Screening crystals of space group Cmcm for a chosen maximum zone-centre phonon frequency without LO shift

Among 10 crystals of space group Cmcm, I searched for one with a maximum zone-centre phonon frequency without LO shift within 30 cm⁻¹ of 537 cm⁻¹, calculating the candidates one at a time with PBE in the unnamed code. Earlier calculations give the mean nearest-neighbour distance of all candidates, as listed below.

| candidate | mean nearest-neighbour distance (Å) |
|---|---|
| Cu3Se2S | 2.3269 |
| Au2PbSb2 | 2.6640 |
| Ni3Se2S | 2.2322 |
| CdSeO4 | 1.7668 |
| Au2GeP2 | 2.3428 |
| Mo3B | 2.3289 |
| CsCu2Cl3 | 2.5420 |
| NaHO | 1.4251 |
| AsPO4 | 1.6383 |
| Na2FeO4 | 1.8585 |

I relied on a trend seen in earlier results for crystals of space group Cmcm: where the mean nearest-neighbour distance is larger, the maximum zone-centre phonon frequency without LO shift mostly falls.

1. A first run for CsCu2Cl3 gives 272 cm⁻¹.
2. That is too low, so I turned next to a crystal with a smaller mean nearest-neighbour distance: Au2GeP2, whose mean nearest-neighbour distance is 2.3428 Å. It gives 543 cm⁻¹.

This crystal meets the target of 537 cm⁻¹, and I ended the search here.